Searching among crystals of space group P-3m1 for a target minimum direct gap

Out of 11 crystals of space group P-3m1, we wanted the one whose minimum direct gap is 0.366 eV, give or take 0.070 eV. Each candidate was calculated in turn with LDA, using GPAW. The crystal structures themselves had been relaxed beforehand with a different method, r2SCAN+rVV10. Before starting, we already had the mean atomic mass for all candidates, given in the following table.

```
candidate  mean atomic mass (u)
Sc2Ge2Te5                 97.02
GeBi4Te6S                142.18
WMoTeSe3                 107.38
GeSb4Te7                 121.07
Ge2Bi2Se5                106.45
GeSnO4                    42.56
In2Ge2S5                  59.47
GeSnS4                    53.26
CdH2O2                    29.28
GeSb4Te6S                113.11
Sc2Ge2S5                  43.94
```

Earlier results for crystals of space group P-3m1 show that those with a higher mean atomic mass mostly have a smaller minimum direct gap. That gives a sensible way to choose which candidate to try.

Starting with CdH2O2, the calculated minimum direct gap is 1.939 eV.

The result is above the target. I therefore moved to a crystal with a higher mean atomic mass, namely GeSb4Te7 (121.07 u), which gives 0.221 eV.

Drawing a straight line through the last two points, the target should lie near a mean atomic mass of 113.32 u. The closest remaining candidate is GeSb4Te6S at 113.11 u, which gives 0.231 eV.

The result is below the target. I therefore moved to a crystal with a lower mean atomic mass, namely Ge2Bi2Se5 (106.45 u), which gives 0.327 eV.

This crystal is the answer, since its result is within the tolerance of the target.